### HgSe (zinc blende): setting the mean nearest-neighbour distance by biaxial strain in the (001) plane

For HgSe (zinc blende), the biaxial strain in the (001) plane is varied until the mean nearest-neighbour distance reaches 2.662 Å, within 0.001 Å. Each value comes from PBEsol in the unnamed plane-wave code. Settings available for runs: 0, +1.5, +3 and +4.5 %. Intermediate values are not covered.

The search begins at +3 %, with a result of 2.669 Å. So far the result is too high. It is known that stretching a crystal usually moves its atoms apart, so +1.5 % is the next setting to try. It gives 2.662 Å. The result lies within the tolerance, and the search ends after two runs.